### Adjusting pressure to reach a target lattice parameter a in Ga2GeBi2Te7 (P3m1)

To find the pressure at which Ga2GeBi2Te7 (P3m1) has a lattice parameter a of 4.16 Å within 0.01 Å, runs at several settings are calculated with rev-vdW-DF2 in VASP 6.6.1. Calculations are available only at 0, 1.5, 3 and 6 GPa.

At 0 GPa, the first calculation gives 4.23 Å.

The value found up to this point is too high. Pressure usually shortens the lattice parameters, so the search moves to 3 GPa, where the result is 4.16 Å.

That is close enough to the target of 4.16 Å, and the search stops here.